We look for a crystal with a cohesive energy of 3.0 eV/atom, allowing 0.1 eV/atom, among 11 crystals that contain sulfur. One candidate at a time is calculated with Hartree-Fock in VASP 6.6.1. The crystal structures were relaxed beforehand with r2SCAN, a different method from the one used for the values here. The table below lists each candidate with its mean atomic mass, which is known in advance.

| candidate | mean atomic mass (u) |
|---|---|
| SiS2 (rutile) | 30.74 |
| AlCuS2 (R-3m) | 38.66 |
| AgGaS2 (P3m1) | 60.43 |
| CuCSN (R3m) | 30.41 |
| AlAgS2 (P3m1) | 49.74 |
| Be2AlCuS4 (I-42m) | 29.60 |
| Be2GaCuS4 (I-42m) | 34.94 |
| AgCSN (R3m) | 41.49 |
| InPSe2S2 (C2) | 61.31 |
| Ga2S3 (Imm2) | 47.13 |
| Be4S3O (P-43m) | 18.53 |

For crystals that contain sulfur, previous results suggest a simple guide: where the mean atomic mass is higher, the cohesive energy is mostly lower. The candidates are picked with this in mind. We begin with InPSe2S2. Its cohesive energy comes out as 1.6 eV/atom. Since the result lies below the target, we turn to a crystal with a lower mean atomic mass. This is Be2AlCuS4, at 29.60 u, and it gives 2.9 eV/atom. The result for Be2AlCuS4, 2.9 eV/atom, meets the target. In total the search needed two runs.